At which pressure does BaTe (rock salt) have a band gap of 1.73 eV, to within 0.01 eV? We address this with PBEsol calculations in SIESTA. Only the settings 0, 0.5, 1 and 2 GPa were available for the runs.

We begin at 1 GPa. The result is 1.82 eV.

This is too high. One run does not show which direction to go, so a second run is made at 0 GPa. It gives 1.92 eV.

Fitting a straight line to the last two runs points to about 1.90 GPa. We take 2 GPa as the nearest option. The result is 1.73 eV.

The result is within the tolerance. No further runs are needed.

The following table repeats each run from the text above in sequence.

| pressure (GPa) | band gap (eV) |
|---|---|
| 1 | 1.82 |
| 0 | 1.92 |
| 2 | 1.73 |